Which of 11 crystals that contain nickel has a minimum optical phonon frequency of 78.30 cm⁻¹, within 3.00 cm⁻¹? The minimum optical phonon frequency is calculated with PBEsol in the unnamed plane-wave code, one candidate at a time. Previous calculations provide the volume per atom for each candidate, shown in the table.

```
candidate,volume per atom (Å³)
NiCuO2 (R-3m),10.1
ScNi2 (cubic Laves),13.2
NiCu (R-3m),10.8
MnNiC2O6 (R-3),9.3
In3CoNi2 (Cmmm),16.7
Al3NiIrRu (P3m1),12.8
CoNiS2 (R-3m),14.6
VNiPt (Pmmm),12.7
Al5Ni (C2/m),14.6
Mn4Co3Ni (P4/mmm),11.3
Ni2SbBr (P-4m2),19.8
```

Among crystals that contain nickel, a larger volume per atom has mostly gone with a lower minimum optical phonon frequency in earlier results, and the search uses this.

We start with MnNiC2O6 and obtain 176.01 cm⁻¹.

Above the target. Next is Ni2SbBr, whose volume per atom is larger at 19.8 Å³, with a result of 76.84 cm⁻¹.

It meets the target 78.30 cm⁻¹, and the search ends with this crystal.